### A target volume per atom for TiCrCN (Cm) and the biaxial strain in the (001) plane that yields it

At which biaxial strain in the (001) plane does the volume per atom of TiCrCN (Cm) reach 8.87 Å³, within 0.02 Å³? We answer this with calculations using MACE-MPA-0 in MACE 0.3.16. Only a fixed set of settings is available. These are 0, +1, +2 and +3 %.

A first run at 0 % gives 8.75 Å³.

So far the result is too low. Since stretching a crystal usually gives it more volume, we move to +2 %. The result is 8.97 Å³.

By a straight line through the last two points, the target lies at about +1.1 %. We run at +1 %, the nearest setting. This gives 8.86 Å³.

The tolerance is met. The search took three runs in total.